**Which of the crystals that contain aluminium has the wanted Debye temperature**

This search covers 14 crystals that contain aluminium. The target Debye temperature is 378.9 K, with a tolerance of 20.0 K. One candidate at a time is calculated with PET-OMat-S, using UPET. The table below lists the mean atomic mass of each candidate. These values are already known.

```
candidate	mean atomic mass (u)
Ti3Ta3Al2 (R32)	93
AlGaIrRu (P4mm)	97
AlB4P4N (R3m)	21
Al6Sb3As2P (Pm)	59
AlInSbN (P3m1)	69
NbAl2Co (P4/mmm)	51
AlGaCo2 (Heusler)	54
Nb3Al3Ru2 (Pmm2)	70
AlCuAg (I4mm)	66
Y3Sc4AlN8 (Pm)	37
SrLiAl2InP4 (P-42m)	43
Al2NiRh (P3m1)	54
Al2NiPt (Pmn2_1)	77
LaZn2AlAs (P4/nmm)	74
```

We use a rule from earlier results for crystals that contain aluminium. In these crystals, the Debye temperature mostly falls as the mean atomic mass rises. So a higher mean atomic mass points to a lower Debye temperature. First, AlB4P4N is calculated. Its Debye temperature is 976.6 K. This is above the target. A higher mean atomic mass should help. Al2NiPt has a mean atomic mass of 77 u, and its result is 321.9 K. This result is too low. A crystal with a lower mean atomic mass is tried next. That is Nb3Al3Ru2, with a mean atomic mass of 70 u. It gives 392.1 K. This is within the tolerance of the target. This crystal is the one we were looking for.